Among 14 crystals of space group P-43m, which has a volume per atom of 13.38 Å³, within 1.00 Å³? We calculate the volume per atom for one candidate after another with PBE in VASP 6.6.1.

The candidates and their known mean atomic masses:

```
candidate  mean atomic mass (u)
LiBe4                       8.6
Zr4HfC3                    72.4
MoB3P4                     31.5
InCdS3O4                   43.0
PdTe5                     124.1
RuSi4                      42.7
BeCdS4                     41.6
Zn4Se                      68.1
Zn3CdSe4                   78.1
Hf5F                      151.9
Ba4Ru                     130.1
Cd4Se3                     98.1
Ga4P                       62.0
SbP3S4                     42.9
```

The choice is guided by a trend seen in earlier results for crystals of space group P-43m: a higher mean atomic mass mostly comes with a larger volume per atom.

1. Start with RuSi4. The result is 17.23 Å³.
2. The result exceeds the target. We therefore choose BeCdS4, whose mean atomic mass is lower (41.6 u), and obtain 23.24 Å³.
3. This departs from the rule of thumb, since the result for BeCdS4 moved away from the target. The mean atomic mass is not all that counts. The search continues. To bring the value down, we select LiBe4, whose mean atomic mass of 8.6 u is lower, and obtain 10.94 Å³.
4. A linear estimate based on the last two runs points to a mean atomic mass of about 15.1 u. MoB3P4, at 31.5 u, is the nearest remaining choice and gives 14.07 Å³.

The condition is satisfied, and the search is complete after four runs.